We calculate the band gap of 15 crystals that contain indium one by one with revPBE in SIESTA 5.4.2 until one lands within 0.1 eV of 3.8 eV. The structures are relaxed with PBEsol first and then used as they are.

We have the mean atomic mass for all candidates in advance, as listed here.

```json
[
  {"candidate": "GaInAs2", "structure": "Pmc2_1", "mean atomic mass (u)": 83.6},
  {"candidate": "In2AsN", "structure": "P3m1", "mean atomic mass (u)": 79.6},
  {"candidate": "In2SbP", "structure": "P3m1", "mean atomic mass (u)": 95.6},
  {"candidate": "In2Co3Pd3Sb2", "structure": "Pmm2", "mean atomic mass (u)": 96.9},
  {"candidate": "Al3InO6", "structure": "R3", "mean atomic mass (u)": 29.2},
  {"candidate": "ZnIn2Se4", "structure": "Aem2", "mean atomic mass (u)": 87.3},
  {"candidate": "InAlN2", "structure": "P3m1", "mean atomic mass (u)": 42.5},
  {"candidate": "In2Co3Pd3Sn2", "structure": "Pmm2", "mean atomic mass (u)": 96.3},
  {"candidate": "InAuP2", "structure": "R3m", "mean atomic mass (u)": 93.4},
  {"candidate": "GaInPt", "structure": "half-Heusler", "mean atomic mass (u)": 126.5},
  {"candidate": "AlIn3Sb4", "structure": "R3m", "mean atomic mass (u)": 107.3},
  {"candidate": "ScAlInN3", "structure": "P3m1", "mean atomic mass (u)": 38.1},
  {"candidate": "Ga4InBN6", "structure": "Cm", "mean atomic mass (u)": 40.7},
  {"candidate": "MgGaInO4", "structure": "R3m", "mean atomic mass (u)": 39.0},
  {"candidate": "ScAl4Ga2InO12", "structure": "P1", "mean atomic mass (u)": 30.0}
]
```

Earlier results for crystals that contain indium show that a higher mean atomic mass mostly goes with a smaller band gap. This guides the choice of the next candidate.

1. The search begins with ScAlInN3. Its band gap comes out at 1.7 eV.
2. The result falls short of the target. We move to a lower mean atomic mass and take Al3InO6 (29.2 u), which yields 3.8 eV.

This crystal satisfies the target of 3.8 eV within the tolerance, and the search closes after two runs.